The question is which of 10 phosphorus-doped crystals reaches a maximum gap near the Fermi level of 1.24 eV, with a tolerance of 0.04 eV. r2SCAN+rVV10 calculations in the unnamed plane-wave code test one candidate at a time. Each candidate's change in volume per atom is known from earlier calculations and appears in the following table.

```
candidate,crystal structure,defect,change in volume (%)
CdSiN2,Pna2_1,"P-doped, cell of 32 atoms",4.2
ZnHgS2,P3m1,"P-doped, cell of 36 atoms",-0.1
Ba2In2O5,Ima2,"P-doped, cell of 36 atoms",3.7
WMoS4,P-3m1,"P-doped, cell of 48 atoms",-0.5
GaN,zinc blende,"P-doped, cell of 54 atoms",2.4
Si2Ge,P3m1,"P-doped, cell of 54 atoms",-0.5
WMoSe2S2,Pm,"P-doped, cell of 24 atoms",-0.7
V2O5,Pmmn,"P-doped, cell of 28 atoms",5.9
Ga4GeO8,C2/m,"P-doped, cell of 39 atoms",2.1
GeBi2Te4,R-3m,"P-doped, cell of 28 atoms",-3.0
```

For phosphorus-doped crystals, earlier results show that the maximum gap near the Fermi level is mostly larger when the change in volume per atom is larger, so the next candidate is chosen with that in mind. Calculated first, P-doped Ba2In2O5 gives a maximum gap near the Fermi level of 0.77 eV. That lies below the target. Choosing a larger change in volume per atom leads to P-doped V2O5, at 5.9 %, which gives 1.26 eV. The answer is P-doped V2O5, with 1.26 eV, after two runs.